**Adjusting pressure to reach a set static permittivity for Ba2ZrTiO6 (Fm-3m)**

For Ba2ZrTiO6 (Fm-3m), the pressure that gives a static permittivity of 66, within 3, is sought here with PBE in VASP. The accessible settings are limited to 5, 10, 15 and 20 GPa, and no intermediate values can be run.

The first run, at 20 GPa, gives 46.

Because the opening run used the extreme setting and fell short of the target, the remaining options all lie on one side of it. Next in line is 10 GPa, with a result of 66.

That result lies within the tolerance, so the search stops here after two runs.